The question is which biaxial strain in the (0001) plane brings the density of Mo3PC2 (R32) to 7.77 g/cm³, within 0.02 g/cm³. Calculations with PBE in GPAW answer it. The available settings are limited to -1, 0, +1 and +2 %.

Run 1 at 0 % yields 8.00 g/cm³. The value is too high. Since stretching a crystal usually lowers its density, the next setting is +1 %, which gives 7.89 g/cm³.

A straight line through the last two runs reaches the target at about +2.1 %. The nearest available setting, +2 %, gives 7.78 g/cm³. This meets the target of 7.77 g/cm³ within tolerance, so no further runs are needed.